The question for ScVAs2 (R-3m) is at which biaxial strain in the (0001) plane its density reaches 5.58 g/cm³, within 0.01 g/cm³. We answer it with PET-OMat-S calculations in UPET 0.3.1. The calculations can be done at -1.6, -0.8, 0, +0.8 and +1.6 % and at no other settings.

The search begins at +1.6 %, with a result of 5.53 g/cm³. Our current value was too low. Physics helps here: stretching a crystal usually lowers its density. That fixes the side of the next setting, +0.8 %, and the run there gave 5.57 g/cm³. The run at +0.8 %, giving 5.57 g/cm³, meets the target of 5.58 g/cm³. It took two runs.